### V2O5 (P2_1/m): adjusting biaxial strain in the (001) plane to reach a given density

At what biaxial strain in the (001) plane does the density of V2O5 (P2_1/m) reach 3.866 g/cm³, within 0.007 g/cm³? We answer this with SCAN+rVV10 calculations in VASP. Calculations can only be run at the following settings: -1.2, 0, +1.2 and +2.4 %.

A first calculation at +2.4 % yields 3.794 g/cm³.

So far the result is too low, and stretching a crystal usually lowers its density. That points to 0 %, which gives 3.912 g/cm³.

A straight line through the last two runs reaches the target at about +0.9 %. The nearest available setting is +1.2 %, which gives 3.865 g/cm³.

That meets the tolerance, and the search finishes after three runs.